The pressure is sought at which CdPbS2 (P3m1) has a lattice parameter a of 4.1620 Å (tolerance 0.0040 Å). Runs are done with r2SCAN in VASP. The search is confined to 0, 0.5, 1 and 2 GPa, since runs are possible at these settings only.

A first run at 0 GPa gives a value of 4.1970 Å. Status: the value is too high. It is known that pressure usually shortens the lattice parameters. Setting 0.5 GPa lies on the side this indicates, and its result is 4.1787 Å. Fitting a straight line to the last two results puts the target near 0.96 GPa. A run at 1 GPa, the nearest available setting, yields 4.1607 Å. The search ends here, since the result is close enough to the target. Total: three runs.